Screening crystals of space group P4/mmm that contain chlorine by shear modulus

This part looks for a crystal among 15 crystals of space group P4/mmm that contain chlorine whose shear modulus is 18.2 GPa, with a tolerance of 1.0 GPa. Candidates are calculated one after the other with PET-MAD-S 1.6, using UPET.

Earlier calculations give the volume per atom for every candidate, as shown in the following table.

```
candidate   volume per atom (Å³)
Li2ClF                    12.875
LiCuCl2                   16.529
LaSc2S4Cl                 28.913
Rb5ICl4                   37.936
CsRbCl2                   32.964
Cs5ICl4                   44.111
Sc2PBrCl2                 23.963
BaNa4S2Cl2                29.774
Cs2SnPbCl6                35.542
CsSrBrCl2                 38.410
NaAgICl                   26.609
Y2PCl3                    27.148
Rb2CuBiCl6                29.255
CsScBr2Cl                 30.384
BaSrLi2Cl6                22.297
```

For crystals of space group P4/mmm that contain chlorine, previous calculations suggest that a larger volume per atom usually goes together with a smaller value of the shear modulus. The search made use of this trend.

The first calculation is for Cs5ICl4 and gives 6.4 GPa. This is too low, so the next candidate has a smaller volume per atom: CsRbCl2, with 32.964 Å³. It gives 10.0 GPa. The value is too low. The next choice is therefore Y2PCl3, which has a smaller volume per atom of 27.148 Å³, and its result is 32.2 GPa. The last two results give a straight line. The target lies at a volume per atom of about 30.816 Å³. Of the candidates left, CsScBr2Cl is closest (30.384 Å³). It gives 18.0 GPa. This matches the target of 18.2 GPa within the tolerance, so the search among the crystals ends here.